## Finding the pressure at which VMnO3 (R-3) reaches a target maximum atomic spin moment

Which pressure gives VMnO3 (R-3) a maximum atomic spin moment of 4.061 μB, allowing 0.006 μB? The answer comes from calculations with PBE, run in SIESTA. Runs can only be done at 0, 1.5, 3 and 6 GPa. Nothing in between is available.

The first run, at 3 GPa, gives 4.119 μB. With the value too high and no trend from one run, the next calculation at 6 GPa gives 4.058 μB. The target of 4.061 μB is met within the tolerance, and the search finishes after two runs.